## WMoSe4 (single layer): setting the mean nearest-neighbour distance by changing the share of Se replaced by S

At which share of Se replaced by S does the mean nearest-neighbour distance of WMoSe4 (single layer) reach 2.448 Å, within 0.006 Å? Calculations with r2SCAN in GPAW answer this. Only the values 0, 25, 50, 75 and 100 % can be sampled in the calculations.

The first run, at 100 %, gives 2.404 Å.

Run one used the outermost setting, and the value came out too low. The remaining settings are all on one side. The search moved to 50 %. This run gave 2.444 Å.

This result lies close enough to the target of 2.448 Å. The search stops after two runs.